Finding the pressure that gives CaZrPd2Pb (Cmmm) the wanted lattice parameter a

At which pressure does the lattice parameter a of CaZrPd2Pb (Cmmm) reach 10.5382 Å, within 0.0020 Å? We answered this with calculations using PBEsol in Quantum ESPRESSO 7.5. The available runs are restricted to 0, 1, 2 and 3 GPa, and intermediate settings were not computed.

We started at 3 GPa, which gives 10.5097 Å.

It is known that pressure usually shortens the lattice parameters. As the value so far is too low, the search turned to 2 GPa, where the result was 10.5232 Å.

From a straight line through the two latest points, the target should lie at about 0.9 GPa. The closest setting, 1 GPa, gives 10.5386 Å.

The target, 10.5382 Å, is thus reached within the tolerance after three runs, and the search ends.